# Finding a crystal with a set effective hole mass among crystals of space group P2/m

I have 12 crystals of space group P2/m to choose from, and I want one with an effective hole mass of 1.396 mₑ within 0.040 mₑ. I compute the effective hole mass for one candidate at a time, with rev-vdW-DF2 in VASP. I start from earlier calculations, which give the minimum direct gap for every candidate:

| candidate | minimum direct gap (eV) |
|---|---|
| GeBiSbTe4 | 0.37 |
| ZrPtS4 | 0.81 |
| Sn2Se3S | 0.66 |
| HfPt2SnS8 | 1.07 |
| HfPtS4 | 0.89 |
| CdPbCl4 | 3.53 |
| GeSn3S8 | 0.94 |
| CdPbBr4 | 2.90 |
| ZnCdH4O4 | 1.95 |
| MgZnI4 | 2.24 |
| CaZnBr4 | 2.75 |
| ScSbTeSe2 | 0.90 |

Earlier results for crystals of space group P2/m indicate that the effective hole mass tends to be larger when the minimum direct gap is larger, so I chose candidates with this in mind.

I started with MgZnI4. Its effective hole mass comes out as 0.695 mₑ.

The value is below the target. I therefore chose CdPbCl4, with its larger minimum direct gap of 3.53 eV, and got 1.387 mₑ.

This crystal is the one that matches the target of 1.396 mₑ, so the search is complete.